### A wanted mean nearest-neighbour distance for Al4GaIr5 (P4/mmm) by adjusting the shear strain between [110] and [001]

The question is which shear strain between [110] and [001] gives Al4GaIr5 (P4/mmm) a mean nearest-neighbour distance of 2.5629 Å, with a tolerance of 0.0030 Å. HSE12s calculations in the unnamed plane-wave code settle it. Runs are restricted to 0, +1.5, +3 and +4.5 %, and the search is confined to these settings.

The search begins at 0 %, with a result of 2.5817 Å. The opening run, at the extreme setting, gave a value above the target. That leaves settings on a single side, and +3 % came next, with a result of 2.5468 Å.

A linear estimate puts the target at roughly +1.6 %, so the next run is at +1.5 %, the closest setting. It gives 2.5643 Å. Since the result is within the tolerance, the search ends.

The table below lists every run described above, in the order in which they were made.

```json
[
  {"strain (%)": 0, "mean nearest-neighbour distance (Å)": 2.5817},
  {"strain (%)": 3, "mean nearest-neighbour distance (Å)": 2.5468},
  {"strain (%)": 1.5, "mean nearest-neighbour distance (Å)": 2.5643}
]
```